Search over biaxial strain in the (001) plane for ZrSi3O8 (P-4m2). Goal: mean nearest-neighbour distance = 1.636 Å within 0.001 Å. Runs: rigid-ion Morse, LAMMPS. Runs are available only at -3, -1.5, 0, +1.5 and +3 %.

The first calculation, at 0 %, gives 1.640 Å. The result is too high, and stretching a crystal usually moves its atoms apart. That points to −3 %, which was run next and gives 1.632 Å.

Estimate by straight line: −1.5 %. Next run at −1.5 %: 1.636 Å. This is within the tolerance around the target of 1.636 Å, so the search ends here after three runs.